**Target Young's modulus in crystals that contain tellurium**

Which of 13 crystals that contain tellurium has a Young's modulus of 58.0 GPa, within 2.0 GPa? We calculate the Young's modulus for one candidate at a time with Stillinger-Weber in LAMMPS. Earlier calculations provide the volume per atom for all candidates, as listed here.

```json
[
  {"candidate": "Zn2HgTe3", "structure": "P1", "volume per atom (Å³)": 28.4},
  {"candidate": "Zn5HgTe6", "structure": "Pm", "volume per atom (Å³)": 29.2},
  {"candidate": "Zn6Te3Se2S", "structure": "Pm", "volume per atom (Å³)": 25.1},
  {"candidate": "Hg6TeS5", "structure": "C2", "volume per atom (Å³)": 26.4},
  {"candidate": "Cd2TeSe", "structure": "P-4m2", "volume per atom (Å³)": 30.7},
  {"candidate": "Zn3HgTeS3", "structure": "Cm", "volume per atom (Å³)": 23.1},
  {"candidate": "ZnHg2Te3", "structure": "P3m1", "volume per atom (Å³)": 31.8},
  {"candidate": "Zn4HgTe2Se3", "structure": "R3m", "volume per atom (Å³)": 25.8},
  {"candidate": "Zn3CdTeS3", "structure": "P3m1", "volume per atom (Å³)": 23.3},
  {"candidate": "Zn8Hg2Te4SeS5", "structure": "R3m", "volume per atom (Å³)": 24.3},
  {"candidate": "Zn5TeSeS3", "structure": "C222", "volume per atom (Å³)": 22.1},
  {"candidate": "Cd3HgTe3S", "structure": "Imm2", "volume per atom (Å³)": 31.5},
  {"candidate": "Zn8Cd2Te3Se4S3", "structure": "Pm", "volume per atom (Å³)": 24.5}
]
```

The search relies on a rule for crystals that contain tellurium. From earlier results, those with a larger volume per atom mostly show a lower Young's modulus.

First we calculate Zn2HgTe3. The Young's modulus is 39.3 GPa. This falls short. The next candidate, Zn6Te3Se2S, has a smaller volume per atom of 25.1 Å³. Its result is 86.1 GPa. Linear estimate: a volume per atom of about 27.1 Å³. Nearest remaining candidate: Hg6TeS5 (26.4 Å³). Result: 59.0 GPa. The search is complete. This is the crystal it was looking for.